Finding the pressure that gives MgGeAs2 (I-42d) a chosen volume per atom

The goal here is to find the pressure at which MgGeAs2 (I-42d) has a volume per atom of 23.6 Å³, within 0.1 Å³. We answer this with HSE06, using the unnamed plane-wave code. You may choose only among 0, 1.5, 3 and 4.5 GPa, since no other settings can be run.

The search begins with a run at 4.5 GPa, which gives 23.1 Å³. At this point the value is too low. It is known that pressure lowers the volume per atom, so the search moves to 1.5 GPa. The result there is 24.1 Å³. A straight line through the last two runs reaches the target at about 3.0 GPa. The nearest available setting is 3 GPa, which gives 23.6 Å³. Since this is close enough to 23.6 Å³, the search is complete.